### Strain along [001] under uniaxial stress and the band gap of MgF2 (rutile)

This section asks one question. What strain along [001] under uniaxial stress gives MgF2 (rutile) a band gap of 7.004 eV, within 0.009 eV? Runs with PBEsol in VASP 6.6.1 settle it. The available settings are -2, -1, 0, +1 and +2 %. No others can be used.

The first run, at 0 %, gives 6.915 eV.

This value is too low. With only one run, the direction is open. A second run at +1 % gives 6.870 eV.

A straight line through the last two runs reaches the target at about -2.0 %. The nearest available setting is -2 %. It gives 7.006 eV.

This is within the tolerance, and the search ends.